# Finding the pressure at which HfTiO4 (P-4m2) has the desired mean nearest-neighbour distance

Calculations with SevenNet-0, run in SevenNet, are used to find the pressure that gives HfTiO4 (P-4m2) a mean nearest-neighbour distance of 1.999 Å within 0.001 Å. Calculations are possible at 0, 5, 10 and 20 GPa and at no other settings.

The search begins at 0 GPa, with a result of 1.994 Å. Since the first run was made at an extreme setting and returned a value that was too low, the search can continue in one direction only. The next run used 10 GPa and gave 1.999 Å. The result lies within the tolerance of the target value, so the search is complete after two runs.